Using SevenNet-l3i5 in SevenNet 0.13.0, we calculate the change in volume per atom of 9 phosphorus-doped crystals one after another until one reaches 2.19 % within 0.20 %.

Earlier calculations report the distance to the site's neighbours of all candidates, and the table below summarises these values.

```
candidate    crystal structure                     defect  mean distance to neighbours (Å)
Zn2TeS                     R3m  P-doped, cell of 28 atoms                             2.36
Ag2O                     Pn-3m  P-doped, cell of 24 atoms                             2.34
MgCd5Te3Se3               P3m1  P-doped, cell of 36 atoms                             2.52
Si9Ge                       Cm  P-doped, cell of 30 atoms                             2.40
Si5GeC6                   P3m1  P-doped, cell of 48 atoms                             2.20
Zr3InN2               P6_3/mmc  P-doped, cell of 36 atoms                             2.51
LaB5C                     P4mm  P-doped, cell of 28 atoms                             1.87
Cd5Te4S                    R3m  P-doped, cell of 30 atoms                             2.53
ZrHf2CN                    R3m  P-doped, cell of 35 atoms                             2.48
```

Among phosphorus-doped crystals, a larger distance to the site's neighbours mostly goes with a smaller change in volume per atom in earlier results. We use this trend to choose the next candidate.

1. For P-doped MgCd5Te3Se3, the first candidate, we obtain a change in volume per atom of −1.65 %.
2. Being below the target, this points to a crystal with a smaller distance to the site's neighbours, and P-doped Si5GeC6, at 2.20 Å, yields 2.27 %.

We reach the target with P-doped Si5GeC6, at 2.27 %, after two runs in total.